This search goes through 14 crystals of the Cu3Au type until one reaches a Young's modulus of 97.9 GPa within 10.0 GPa. Calculations use PBEsol in GPAW 26.7.0, one candidate at a time. The mean nearest-neighbour distance of each candidate is known from earlier calculations:

```
candidate  mean nearest-neighbour distance (Å)
Sc3In                                     3.15
ScPt3                                     2.80
YTl3                                      3.30
Fe3Sb                                     2.66
Mg3Sn                                     3.14
Al3Ir                                     2.72
Fe3Ag                                     2.62
LaGa3                                     3.11
AlCo3                                     2.50
Ni3Si                                     2.45
Al3Rh                                     2.72
TaCo3                                     2.54
ZrIr3                                     2.78
Fe3Cu                                     2.50
```

Earlier results for crystals of the Cu3Au type show that those with a larger mean nearest-neighbour distance mostly have a lower Young's modulus. This guides the choice of the next candidate. We start with Al3Rh. Its Young's modulus comes out as 135.2 GPa. The result is above the target. We move to a larger mean nearest-neighbour distance and try ScPt3 (2.80 Å), which gives 276.7 GPa. For ScPt3, the result moved the wrong way. The mean nearest-neighbour distance is evidently not the only factor. Since the value is too high, we choose YTl3, whose mean nearest-neighbour distance is larger at 3.30 Å. The result is 55.9 GPa. Joining the last two results by a straight line gives a mean nearest-neighbour distance of about 3.20 Å. Sc3In, with 3.15 Å, is nearest among those left and yields 92.0 GPa. This is the crystal the search was looking for.